**Crystals of four elements: selection by formation energy**

Search among 12 crystals of four elements for a formation energy of −1.1862 eV/atom (tolerance 0.1000 eV/atom). Each candidate run separately, PBEsol in CP2K 2026.2.

Earlier calculations give the following volume per atom for the candidates.

| candidate | structure | volume per atom (Å³) |
|---|---|---|
| HfTiMo2N4 | Pmm2 | 10.063 |
| SnGeSiC | P3m1 | 19.088 |
| ScAl2GaS6 | R3 | 18.377 |
| TaMoCN | P3m1 | 10.563 |
| InBi3Te5Se | Cm | 32.560 |
| LaYAl2O6 | Imm2 | 10.608 |
| In3SbAsP | Cm | 29.833 |
| NiCuPd4Sn2 | Pmmm | 15.292 |
| Al6Cu3PtRu2 | P4/mmm | 13.400 |
| ZrTaPb2O6 | P4/mmm | 13.890 |
| Zr2Si3Ge3C2 | R3m | 17.812 |
| SiGeSe2S2 | C2 | 24.599 |

For crystals of four elements, earlier results give a trend: where the volume per atom is larger, the formation energy is mostly higher. The choice of candidates follows this.

1. First candidate: In3SbAsP. Formation energy: −0.1308 eV/atom.
2. Above target. The next candidate, SiGeSe2S2, has a smaller volume per atom of 24.599 Å³ and returns −0.3947 eV/atom.
3. Too high, so the search moves to a smaller volume per atom. SnGeSiC, with 19.088 Å³, gives 0.5073 eV/atom.
4. SnGeSiC moved the result away from the target, against the rule of thumb. Volume per atom does not decide alone. Search continues. To bring the result down, the search picks a crystal with a smaller volume per atom: HfTiMo2N4 (10.063 Å³). It gives −1.2696 eV/atom.

Accepted as the crystal looked for. Total: four runs.